Share of Si replaced by Ge as a control on the lattice parameter a of TiNbSi4 (Amm2)

We search for the share of Si replaced by Ge that brings the lattice parameter a of TiNbSi4 (Amm2) to 3.582 Å, with a tolerance of 0.002 Å. Each run uses PET-OMAD-S in UPET 0.3.1. The calculations can be set up for the following settings and no others: 0, 5, 12.5 and 25 %.

Starting at 5 % gives 3.589 Å.

This is too high, and one run does not show which way to go. A second run at 0 % gives 3.582 Å.

This meets the target of 3.582 Å within the tolerance, and the search stops.